We want the biaxial strain in the (001) plane at which Hg4TeSe3 (P-43m) has a mean nearest-neighbour distance of 2.693 Å, to within 0.001 Å, and we find it with PBEsol calculations in VASP 6.6.1. Only 0, +1, +2 and +3 % are available as settings for the runs.

We start at 0 % and get 2.690 Å.

With the current value too low, we can use a simple physical fact. Stretching a crystal usually moves its atoms apart. Following this, the search moves to +1 % and obtains 2.693 Å.

This is close enough to the target of 2.693 Å, and the search stops.